## Going through crystals of space group P-6m2 for one with the wanted volume per atom

This search goes through 10 crystals of space group P-6m2 looking for a volume per atom of 9.770 Å³ (tolerance 1.000 Å³). Each candidate is calculated on its own, using optB88-vdW in SIESTA. For guidance, the mean atomic mass of each candidate, already known:

```
candidate  mean atomic mass (u)
BN                        12.41
BaAgAs                   106.71
Ga2BiBr                  107.08
GaInTe2                  109.94
BeSiN2                    16.28
La2ZnP2Te                 88.79
Ga2BiI                   118.83
Ga2BiCl                   95.97
MoSnS4                    57.15
ZrVTe2S2                  76.91
```

In earlier results for crystals of space group P-6m2, those with a higher mean atomic mass mostly showed a larger volume per atom. So we lean on the mean atomic mass when choosing. Run 1 is Ga2BiBr, and the volume per atom comes out as 32.143 Å³. The last result is above the target, so the search moves to a lower mean atomic mass. BeSiN2, with 16.28 u, gives 9.825 Å³. That settles it: this is the crystal we were looking for.